One by one, 9 copper-doped crystals that contain nitrogen are calculated with r2SCAN in the unnamed code, with the goal of finding a maximum gap near the Fermi level of 1.73 eV within 0.10 eV. The change in volume per atom of every candidate is already known from earlier calculations and is collected below.

\begin{tabular}{lrrr}
\hline
candidate & crystal structure & defect & change in volume (\%) \\
\hline
Ge3N4 & P6\_3/m & Cu-doped, cell of 42 atoms & 0.6 \\
Zn3N2 & Ia-3 & Cu-doped, cell of 40 atoms & 0.0 \\
Mg2InSbN4 & Pmn2\_1 & Cu-doped, cell of 32 atoms & -0.4 \\
Hf3N4 & I-43d & Cu-doped, cell of 28 atoms & 0.1 \\
GaN & wurtzite & Cu-doped, cell of 36 atoms & 0.1 \\
ZnGeN2 & Pna2\_1 & Cu-doped, cell of 32 atoms & -0.2 \\
ZnSiN2 & Pna2\_1 & Cu-doped, cell of 32 atoms & -0.1 \\
Ba2ZnAsN & P2\_1/m & Cu-doped, cell of 40 atoms & -0.3 \\
BN & wurtzite & Cu-doped, cell of 48 atoms & 3.1 \\
\hline
\end{tabular}

The choice of candidates is guided by earlier results for copper-doped crystals that contain nitrogen, in which a larger change in volume per atom usually came with a larger maximum gap near the Fermi level.

Starting with Cu-doped ZnGeN2, we obtain a maximum gap near the Fermi level of 1.40 eV.

That falls short of the target, which points to a larger change in volume per atom. The next candidate is Cu-doped Hf3N4 (0.1 %), and it yields 1.04 eV.

The result for Cu-doped Hf3N4 moved away from the target, against the rule of thumb, so the change in volume per atom is evidently not all that matters. The search continues. As the value is too low, the next candidate should have a larger change in volume per atom. For Cu-doped Ge3N4, with 0.6 %, the calculation gives 1.79 eV.

This meets the target: Cu-doped Ge3N4 has a value of 1.79 eV, and the search is complete after three runs.